In this section I try to find which of 16 crystals of space group R-3m that contain copper has a volume per atom of 12.690 Å³ to within 0.700 Å³, calculating the volume per atom of one candidate after another with PBE in SIESTA 5.4.2. For each candidate, the mean atomic mass is already known, as shown in the table below.

| candidate | mean atomic mass (u) |
|---|---|
| Na3CuI4 | 80.0 |
| AlCu | 45.3 |
| MgCuO2 | 30.0 |
| ZrCuH6 | 20.1 |
| TiCu | 55.7 |
| Ni4CuAuSn2 | 91.6 |
| Mg2ZnCu3 | 50.8 |
| YCuO2 | 46.1 |
| NaCu4Bi2 | 99.3 |
| NiCuRu2 | 81.1 |
| SrGaCu2 | 71.1 |
| CuPt | 129.3 |
| CuAuO2 | 73.1 |
| LiCu | 35.2 |
| AlCuSe2 | 62.1 |
| CuAg3I4 | 111.8 |

For crystals of space group R-3m that contain copper, earlier results indicate that a higher mean atomic mass usually goes together with a larger volume per atom. This helped in deciding which candidate to try.

The first candidate is ZrCuH6, whose volume per atom comes out as 6.647 Å³.

This is too low, so the next candidate should have a higher mean atomic mass: Mg2ZnCu3, with a mean atomic mass of 50.8 u, which gives 14.842 Å³.

The last two results give a straight line that reaches the target at a mean atomic mass of roughly 42.7 u, and AlCu, whose mean atomic mass of 45.3 u is nearest among those left, gives 13.831 Å³.

Since the result is too high, I chose a crystal with a lower mean atomic mass next, namely LiCu (35.2 u), and it gives 12.639 Å³.

Since this result lies within the tolerance, this crystal is the one being looked for, and the search was complete after four runs.